### Screening crystals that contain zinc for a target transverse speed of sound

Goal: find one of 11 crystals that contain zinc with a transverse speed of sound of 2.634 km/s, within 0.060 km/s. Candidates are calculated one by one with SevenNet-0 in SevenNet. For all candidates, the mean atomic mass is known in advance:

```
candidate,mean atomic mass (u)
ZnHgS2 (P3m1),82.52
ZnCrGaFe (P4mm),60.74
Mg2Zn3CdO6 (R3),37.76
ZnGe2O5 (P-1),36.33
MnZn4S5 (P6_3mc),47.68
CaZnO2 (I4_1/amd),34.36
ZnGaAgSe3 (Cm),79.98
Zn3AlAg3Sn (Pm),83.18
Zn3HgO4 (P3m1),57.59
Mg3ZnS2O2 (Cmmm),29.30
Mn3ZnGe2 (P6/mmm),62.58
```

For crystals that contain zinc, earlier results link the two properties. Those with a higher mean atomic mass mostly have a lower transverse speed of sound. The next candidate is chosen on this basis.

Candidate 1 is CaZnO2, with a result of 3.202 km/s. The result is above the target. Next is MnZn4S5, whose mean atomic mass is higher, at 47.68 u. It gives 2.539 km/s. This falls short. The next candidate, Mg2Zn3CdO6, has a lower mean atomic mass of 37.76 u. Its result is 2.797 km/s. After three runs, the search stopped without a hit. The expected range for the mean atomic mass is 37.76 u to 47.68 u. This follows from the results and the rule used to pick candidates. No untried candidate is inside this range. The best result was 2.539 km/s, for MnZn4S5.